Search for the strain along [110] under uniaxial stress that gives Sr2MnCoO6 (P4/mmm) a target mean nearest-neighbour distance

The search concerns Sr2MnCoO6 (P4/mmm): which strain along [110] under uniaxial stress gives a mean nearest-neighbour distance of 2.028 Å, within 0.001 Å? It is carried out with PBEsol in Quantum ESPRESSO. No settings other than -3, -2, -1 and 0 % are available for runs.

At -1 %, the first result is 2.031 Å. The value so far is too high. Since stretching a crystal usually moves its atoms apart, -2 % was run next. It gave 2.028 Å. This is within the tolerance of the target, and the search ends.